This record covers a search among 11 crystals of space group R-3m for an effective electron mass of 0.16 mₑ within 0.01 mₑ. The effective electron mass of each candidate was calculated individually, using r2SCAN in the unnamed code.

From earlier calculations, the minimum direct gap was available for every candidate:

\begin{tabular}{lr}
\hline
candidate & minimum direct gap (eV) \\
\hline
LiBiO2 & 1.84 \\
Sr3Ta2O8 & 4.89 \\
YSc2Al2N5 & 1.84 \\
KBiO2 & 2.09 \\
RbBiO2 & 2.00 \\
Sr3Nb2O8 & 5.01 \\
Zr3Ge3N8 & 1.92 \\
Ca3MgC4N8 & 4.32 \\
Na2HCl & 4.70 \\
Al4GaN5 & 4.90 \\
Pb8Te4SeS3 & 0.87 \\
\hline
\end{tabular}

The choice was guided by earlier results for crystals of space group R-3m, among which a larger minimum direct gap mostly went with a larger effective electron mass. Run one was done for KBiO2 and gave 0.37 mₑ. The value was above the target. Pb8Te4SeS3 followed, with a smaller minimum direct gap of 0.87 eV, and yielded 0.16 mₑ. The requirement was met, and no further crystals were examined.